Band gap as a criterion for choosing among crystals that contain gallium

This entry searches 12 crystals that contain gallium for a band gap of 1.29 eV, allowing a deviation of 0.07 eV. Each candidate is calculated separately with SG4 in VASP.

Previous calculations have established the formation energy of all candidates. The values are collected in the table that follows.

| candidate | formation energy (eV/atom) |
|---|---|
| Al4GaAs3P2 (I-4m2) | −0.38 |
| Ga2TeSeS (Cc) | −0.49 |
| Al4GaSb2As3 (I-4m2) | −0.21 |
| AlGaAsP (R3m) | −0.36 |
| Ga2SbAs (R3m) | −0.14 |
| GaIn3Sb2P2 (R3m) | −0.07 |
| GaHgSbSe (R3m) | −0.17 |
| Ga2TeS2 (I4_1md) | −0.53 |
| Ga2In5As7 (R3m) | −0.16 |
| Ga3CuP2S2 (P-4m2) | −0.45 |
| Ga3CuP2Te2 (P-4m2) | −0.25 |
| AlGa (Cmcm) | 0.12 |

Within crystals that contain gallium, earlier calculations show that a smaller band gap mostly accompanies a higher formation energy. Candidates are chosen with this in mind. The search begins with Ga2In5As7. Its band gap is calculated to be 0.00 eV. As the result falls short of the target, the next candidate should have a lower formation energy. Ga2TeSeS, with −0.49 eV/atom, gives 1.70 eV. According to a linear estimate, a formation energy of approximately −0.41 eV/atom should meet the target. The nearest of the remaining crystals is Al4GaAs3P2, whose formation energy is −0.38 eV/atom, and the calculation gives 1.26 eV. This crystal is the one sought, and the search concludes after three runs.